For HgCdSe2 (P3m1), we want the pressure that gives a minimum optical phonon frequency of 25.51 cm⁻¹ within 0.50 cm⁻¹. Calculations with PBE in GPAW settle this. The set of possible settings is limited to 0, 1, 2, 3 and 4 GPa.

The search begins with a run at 4 GPa, which gives 17.81 cm⁻¹. Since the first run already used a setting at the edge of the range and gave too low a value, only one direction is left. The run with 3 GPa gives 20.67 cm⁻¹. A linear estimate from the last two runs puts the target near 1.3 GPa. We run at 1 GPa, the closest setting available, and get 25.23 cm⁻¹. The result lies within the tolerance, and the search is done after three runs.